Finding the biaxial strain in the (001) plane that gives AlB2PN2 (I-4m2) a wanted elastic constant C11

At which biaxial strain in the (001) plane does the elastic constant C11 of AlB2PN2 (I-4m2) reach 525.01 GPa, within 5.00 GPa? We answer this with PBEsol calculations in Quantum ESPRESSO 7.5. The choice is limited to -2.4, -1.2, 0, +1.2 and +2.4 %, the only settings at which runs can be made.

Start with 0 %: the result is 469.42 GPa. We are too low, and a single run says nothing about the direction. So we also run at +1.2 %, which gives 443.50 GPa. Draw a straight line through the last two results: it hits the target near -2.6 %. The nearest setting we can use is -2.4 %, and it gives 526.24 GPa. The result is within the tolerance, so no more runs are needed. The search took three runs.